The task is to find, among 12 films that contain antimony, a crystal whose surface energy is 0.527 J/m² within 0.010 J/m². Each candidate is calculated in turn with PET-OMAD-S, using UPET.

The mean nearest-neighbour distance of every candidate is already known from earlier calculations. The table lists these values.

```
candidate         crystal structure    film  mean nearest-neighbour distance (Å)
Al5SbAs3P(010)                   Cm   6.1 Å                                 2.43
AlGa2Sb2P(11-20)               P3m1   8.4 Å                                 2.49
BaCd2Sb2(10-11)               P-3m1  11.0 Å                                 2.94
InAu3BiSb(010)               P2_1/m   4.1 Å                                 2.74
Ga3SbAsP(010)                  Imm2   6.1 Å                                 2.43
Al2Ga3SbAs4(010)               Imm2   6.2 Å                                 2.47
Ga3SbP2(11-20)                 P3m1   6.0 Å                                 2.39
NaSbO3(11-20)                   R-3   5.3 Å                                 1.99
InSb(110)               zinc blende   9.2 Å                                 2.82
LaSbTe(100)                  P4/nmm   6.6 Å                                 3.13
CdAgSb(110)            half-Heusler   6.9 Å                                 2.78
Ga2BiSb(11-20)                  R3m  11.2 Å                                 2.66
```

The choice of candidate rests on a trend from earlier results for films that contain antimony. Those with a larger mean nearest-neighbour distance mostly show a lower surface energy.

The first candidate is NaSbO3(11-20), with a surface energy of 0.934 J/m². This is too high, so the next candidate has a larger mean nearest-neighbour distance: InAu3BiSb(010), at 2.74 Å. It gives 0.464 J/m². A straight line through the last two points reaches the target at a mean nearest-neighbour distance near 2.64 Å. Closest among the rest is Ga2BiSb(11-20), with 2.66 Å, giving 0.423 J/m². The rule of thumb fails for Ga2BiSb(11-20), whose result moved away from the target. The mean nearest-neighbour distance is therefore not the only thing that counts. Since the value falls short of the target, the search moves to a smaller mean nearest-neighbour distance and takes AlGa2Sb2P(11-20) (2.49 Å). Its result is 0.525 J/m². That meets the tolerance. The search ends here after four runs.